Target: transverse speed of sound equal to 2.25 km/s within 0.03 km/s, among 11 crystals that contain nickel. Method PET-OMat-S, code UPET 0.3.1, one candidate per run.

Earlier calculations give the following volumes per atom for the candidates:

```
candidate          volume per atom (Å³)
InNi2Cu (P-6m2)                  15.511
FeNiIr2 (P4/mmm)                 12.953
Ni3Pd5 (Cmm2)                    13.768
TiNi6Ir2Si3 (Pm)                 12.084
Al2Ni5Pd (I4/mmm)                11.909
CoNiSiGe (Pmn2_1)                12.685
Ta6NiGe2 (P-62m)                 16.716
Al2NiCu (R3m)                    13.367
TaAlCoNi (P4mm)                  13.005
NiPtRu2 (Cmmm)                   13.626
CoNi2Cu2 (R-3m)                  11.151
```

Earlier results for crystals that contain nickel show that those with a larger volume per atom mostly have a lower transverse speed of sound. That guides the choice here.

1. First candidate: TiNi6Ir2Si3, with a transverse speed of sound of 2.59 km/s.
2. That is above target. Next is Ni3Pd5, with a larger volume per atom of 13.768 Å³. Result: 2.23 km/s.

That is close enough to 2.25 km/s to be within the tolerance, so this crystal is the one sought.